The Fermi velocity is calculated with LDA in Quantum ESPRESSO 7.5 for one candidate at a time, until one of 9 crystals that contain gallium gives 4.945 ×10⁵ m/s within 0.200 ×10⁵ m/s. Prior to these calculations, the structures had been relaxed with PBE. The following table gives the mean atomic mass of each candidate, known in advance.

```
candidate     structure  mean atomic mass (u)
GaCuO2             P3m1                    41
GaFe3             Fm-3m                    59
AlGaBiN            Pmm2                    80
Ga2Pt      antifluorite                   112
GaAuO2             P3m1                    75
LiGa2Ru         Heusler                    62
GaAgO2             P3m1                    52
MnGa             P4/mmm                    62
Ga2SbN             P3m1                    69
```

In choosing among the candidates, use is made of the observation that, for crystals that contain gallium, a higher mean atomic mass mostly goes with a higher Fermi velocity. First, Ga2Pt is calculated. Its Fermi velocity is 9.342 ×10⁵ m/s. The result is too high. AlGaBiN, whose mean atomic mass is lower at 80 u, follows and gives 6.936 ×10⁵ m/s. A straight line through the last two points meets the target at a mean atomic mass of about 54 u. The nearest remaining crystal is GaAgO2 (52 u), which gives 1.273 ×10⁵ m/s. A straight line through the last two results puts the target at a mean atomic mass of about 70 u. Ga2SbN comes nearest among those left (69 u) and gives 4.900 ×10⁵ m/s. The search among the crystals ends here, since this one fulfils the condition.